Here's a search for the biaxial strain in the (0001) plane at which Ta5Si3 (P6_3/mcm) has a mean nearest-neighbour distance of 2.57 Å (tolerance 0.01 Å). All runs are PBE, done in Quantum ESPRESSO 7.5. The calculations can only be done at -2, -1, 0, +1 and +2 %. Any answer has to come from that set.

I started at 0 % and got 2.61 Å. The value so far is too high. Since stretching a crystal usually moves its atoms apart, the next setting to try is -1 %, which gave 2.59 Å.

Going by a straight line through the previous two points, the target should be near -2.0 %. At -2 %, the nearest setting on offer, the result is 2.57 Å. This one is inside the tolerance, which ends the search.